## Finding the biaxial strain in the (001) plane that gives CrMoO6 (Amm2) a chosen band gap

Calculations with r2SCAN, run in VASP 6.6.1, can tell us at which biaxial strain in the (001) plane the band gap of CrMoO6 (Amm2) comes to 1.37 eV, within a tolerance of 0.02 eV. Before these calculations, each structure was relaxed with another method, PBEsol. It helps to keep in mind that the calculations cover just 0, +1.2, +2.4 and +3.6 %, and nothing beyond these settings.

Starting at 0 %, the calculation returns 1.69 eV. The first run already used a setting at one end of the available range, and its result came out too high. That leaves only settings on one side to try, so the next run uses +2.4 %. It gives 1.46 eV. A straight line through the last two runs reaches the target at about +3.3 %. The nearest available setting is +3.6 %, which gives 1.36 eV. The value now falls within the accepted range around the target, so the search is complete after three runs.

The table below lists every run described above, in the order in which it was carried out.

```
strain (%)  band gap (eV)
0                    1.69
2.4                  1.46
3.6                  1.36
```